Which biaxial strain in the (0001) plane brings the mean nearest-neighbour distance of Sc2GaIn2N5 (R3m) to 2.2267 Å, give or take 0.0010 Å? The answer comes from PBEsol calculations in Quantum ESPRESSO. Results are available for -1, -0.5, 0, +0.5 and +1 %, and nowhere in between.

The first run, at 0 %, gives 2.2317 Å. The value so far is too high. Since stretching a crystal usually moves its atoms apart, the next run uses -0.5 %, which gives 2.2261 Å. That result is close enough to 2.2267 Å, and the search stops after two runs.